## Dependence of the mean nearest-neighbour distance of Ga2TeSe (single layer) on biaxial strain in its plane

The biaxial strain in its plane is varied until the calculated mean nearest-neighbour distance of Ga2TeSe (single layer) comes within 0.001 Å of 2.516 Å. All runs use PBEsol in VASP. Calculations can be carried out only at the following settings: 0, +1, +2 and +3 %.

The search begins at +1 %, where the result is 2.503 Å. At this stage the result was too low. It is known that stretching a crystal usually moves its atoms apart. Accordingly, the search moved to +2 %, where the calculated value was 2.510 Å. Drawing a straight line through the two latest results gives about +2.9 % for the target. The run is made at +3 %, the nearest available setting, and yields 2.516 Å. As this is within the tolerance of the target value, no further runs were made. The search required three runs.